Candidates among crystals of space group P-43m for a specified density

Which of 8 crystals of space group P-43m has a density of 7.05 g/cm³, within 0.09 g/cm³? I calculate the density one candidate at a time with r2SCAN in VASP 6.6.1. The mean atomic mass is already known for each candidate, as listed below.

```
candidate	mean atomic mass (u)
Na3LiCl4	27
Cu3BiS4	66
SnC7	25
Ga3BN4	35
Ag4SO	80
Hg3PbTe4	165
ZnBe3Se4	51
Ga4Bi3Sb	128
```

I rely on a trend from earlier results for crystals of space group P-43m: those whose mean atomic mass is higher mostly have a density that is higher.

Starting with SnC7, I obtain 5.20 g/cm³. Too low. I pick Ag4SO, with a higher mean atomic mass of 80 u, and get 6.18 g/cm³. The linear estimate from the last two runs is a mean atomic mass near 129 u. The closest remaining candidate is Ga4Bi3Sb, at 128 u. It gives 6.84 g/cm³. Below the target, so the next candidate should have a higher mean atomic mass. Hg3PbTe4, at 165 u, gives 7.07 g/cm³. It matches the target of 7.05 g/cm³, and I stop after four runs.